**Effect of strain along [001] under uniaxial stress on the volume per atom of TiNbO4 (I-4m2)**

Calculations with MACE-MPA-0 in MACE locate the strain along [001] under uniaxial stress that brings the volume per atom of TiNbO4 (I-4m2) to 12.60 Å³, within 0.01 Å³. The runs are restricted to 0, +1.5, +3 and +4.5 %.

A first calculation at 0 % yields 12.51 Å³. The result is too low, and because stretching a crystal usually gives it more volume, the correction points toward +3 %. The run there gives 12.69 Å³. By a straight line through the two latest runs, the target lies at about +1.5 %, so +1.5 % is next, giving 12.60 Å³. As this lies within the tolerance, no further runs are needed. The search took three runs.